At what share of Ru replaced by Ir is the density of Ru (hcp) 20.14 g/cm³, to within 0.50 g/cm³? We find out with PBEsol calculations in the unnamed code. Runs are possible only at 0, 25, 50, 75 and 100 %.

The first run, at 50 %, gives 17.79 g/cm³.

The value lies below the target, and a single point gives no direction. We therefore try 75 % and get 20.25 g/cm³.

With this result inside the tolerance, the search ends. It takes two runs in all.